We have 9 crystals of three elements and want the one whose minimum direct gap is 2.950 eV, give or take 0.100 eV. Using r2SCAN in the unnamed plane-wave code, we compute the minimum direct gap candidate by candidate. We start from known values. Earlier calculations give the following mean nearest-neighbour distances:

| candidate | structure | mean nearest-neighbour distance (Å) |
|---|---|---|
| Si3Ge3N8 | Cc | 1.751 |
| Al5Ga3N8 | Pm | 1.898 |
| Cd3TeSe2 | Cmc2_1 | 2.690 |
| Ca2Ga2O5 | Ima2 | 1.972 |
| Pb3Te2Se | P3m1 | 2.970 |
| MgZn5O6 | P3m1 | 1.970 |
| LaTaO4 | P-4m2 | 2.157 |
| In4AsP3 | Amm2 | 2.568 |
| LiAlO2 | I-42d | 1.822 |

The choice is guided by earlier results for crystals of three elements, in which those with a larger mean nearest-neighbour distance mostly have a smaller minimum direct gap.

1. We begin with Cd3TeSe2, which gives 1.122 eV.
2. Since the result is below the target, we pick Ca2Ga2O5, with a smaller mean nearest-neighbour distance of 1.972 Å. Result: 3.002 eV.

That matches 2.950 eV within the tolerance, so this crystal is our answer.